This search went through 8 crystals of space group P321 that contain oxygen to find one with a minimum direct gap of 2.49 eV, within 0.05 eV, with the minimum direct gap obtained for each candidate in turn from PBE calculations in GPAW.

For all candidates, the mean atomic mass was available in advance, as listed in the following table.

| candidate | mean atomic mass (u) |
|---|---|
| Cd3WPb3Sb2O14 | 70 |
| Hg3WPb3Sb2O14 | 82 |
| SnSiO4 | 35 |
| TiSiO4 | 23 |
| ZrSiO4 | 31 |
| Mg3WPb3Sb2O14 | 59 |
| SiGeO4 | 27 |
| Zn3WPb3Sb2O14 | 64 |

The choice of the next candidate followed earlier results for crystals of space group P321 that contain oxygen, in which a higher mean atomic mass was mostly accompanied by a smaller minimum direct gap.

The search began with TiSiO4. Its minimum direct gap was calculated as 3.56 eV.

Because the last result was too high, Mg3WPb3Sb2O14, with a higher mean atomic mass of 59 u, was calculated next and gave 2.57 eV.

A linear estimate from the last two results placed the target near a mean atomic mass of 62 u. The closest remaining candidate was Zn3WPb3Sb2O14 (64 u), which gave 2.51 eV.

This was the crystal in question, found after three runs.